A crystal among crystals of space group Cm with the target minimum direct gap

The question was which of these 11 crystals of space group Cm reaches a minimum direct gap of 2.2 eV, give or take 0.1 eV. I worked through them one by one with SCAN in GPAW. All structures had been relaxed with r2SCAN first, and I used them as they were.

Here are the candidates with their mean atomic mass, which I had beforehand:

| candidate | mean atomic mass (u) |
|---|---|
| Al4In2As3P3 | 54.60 |
| CaMg2CdSe4 | 64.62 |
| Al4In2Sb3As3 | 77.30 |
| In5AsP4 | 77.29 |
| CaMg2CdTe4 | 88.94 |
| Ge3Sn2Te3S2 | 90.22 |
| Al5AsP4 | 33.37 |
| Y3Sc2InN6 | 46.29 |
| Ga5AsP4 | 54.74 |
| ScZn2Al3O8 | 27.48 |
| AlGaInSb3 | 96.13 |

For crystals of space group Cm, previous results suggest that a higher mean atomic mass tends to mean a smaller minimum direct gap, and I picked candidates accordingly.

For Ge3Sn2Te3S2, my first calculation, I got 0.6 eV.

Too low. Next I took Al4In2As3P3, whose mean atomic mass is lower (54.60 u), and got 2.0 eV.

Joining the last two results with a straight line, I expected the target at a mean atomic mass of roughly 49.51 u. So I took Y3Sc2InN6 (46.29 u) and got 1.0 eV.

This didn't follow the rule: Y3Sc2InN6 took me further from the target. Evidently mean atomic mass doesn't decide everything, so I continued. As the last result was too low, the search moved to a lower mean atomic mass and took ScZn2Al3O8 (27.48 u), giving 3.4 eV.

The last two points, on a straight line, suggest a mean atomic mass of about 36.88 u. Among those left, Al5AsP4 is nearest with 33.37 u. It came out at 2.1 eV.

So this one fits, and I did not need to look further.